## Matching a target ionisation energy within films with (110) faces

Which of 14 films with (110) faces reaches an ionisation energy of 5.2 eV, within 0.1 eV? PBE calculations in GPAW test one candidate at a time.

Earlier calculations already provide the band gaps of the candidates, shown here:

| candidate | crystal structure | film | band gap (eV) |
|---|---|---|---|
| AlCuS2(110) | I-42d | 3.8 Å | 2.598 |
| HfC(110) | zinc blende | 3.6 Å | 0.596 |
| Na2S(110) | antifluorite | 9.3 Å | 2.269 |
| LiI(110) | rock salt | 10.6 Å | 3.597 |
| SiGe(110) | Imm2 | 3.4 Å, H-capped | 1.851 |
| CsKTe3(110) | Cmc2_1 | 13.9 Å | 0.671 |
| HfSnO4(110) | I4_1/amd | 9.6 Å | 1.859 |
| Si2GeC(110) | Pmc2_1 | 15.1 Å | 0.648 |
| CsRbSnBr6(110) | F-43m | 15.7 Å | 1.497 |
| NaI(110) | rock salt | 11.3 Å | 3.134 |
| CsNaAu2(110) | P4/mmm | 5.6 Å | 0.344 |
| Si(110) | diamond | 15.5 Å, H-capped | 0.899 |
| AlN(110) | rock salt | 12.9 Å | 1.156 |
| HfGeTe4(110) | Cmc2_1 | 3.8 Å | 1.261 |

Among films with (110) faces, those whose band gap is larger have mostly shown a higher ionisation energy in earlier results. The search uses this as a guide. The search starts with HfC(110), which gives 3.7 eV. Since the result falls short of the target, the next candidate is chosen with a larger band gap. This is SiGe(110), with a band gap of 1.851 eV, and its calculation yields 5.0 eV. From the last two results, a straight line points to a band gap near 2.044 eV. HfSnO4(110) is nearest among those left, with 1.859 eV, and gives 7.2 eV. Search closed without a match. The results so far and the search rule place the wanted crystal at a band gap between 1.851 eV and 1.859 eV, but none of the untried candidates falls in that range. The closest result was that of SiGe(110), at 5.0 eV.